The aim is to find the strain along [001] under uniaxial stress at which Ge3SnO8 (P2) has a minimum direct gap of 1.25 eV, within 0.02 eV. The runs use optB88-vdW in CP2K 2026.2. Calculations are available only at -2, -1, 0, +1 and +2 %.

The first run, at 0 %, gives 1.11 eV. This lies below the target. To find the direction, a run at +2 % follows. It yields 0.95 eV. By a linear estimate, the target lies at about -1.7 %. The run is made at -2 %, the nearest possible setting. It yields 1.25 eV. The search ends at -2 %. The value there is 1.25 eV, which meets the target.